For Ti4CN (I-4m2), the strain along [100] under uniaxial stress giving a uniaxial stress of 2.9 GPa within 0.7 GPa is searched for, using PET-MAD-S 1.6 as implemented in UPET 0.3.1. The settings considered here are restricted to -2, -1, +1 and +2 %.

Starting at −1 %, the calculation gives −3.5 GPa. It is known that more stretching needs more tensile stress. With the current value too low, the calculation was therefore repeated at +1 %, which yielded 3.1 GPa. This lies within the tolerance, and the search was concluded after two runs.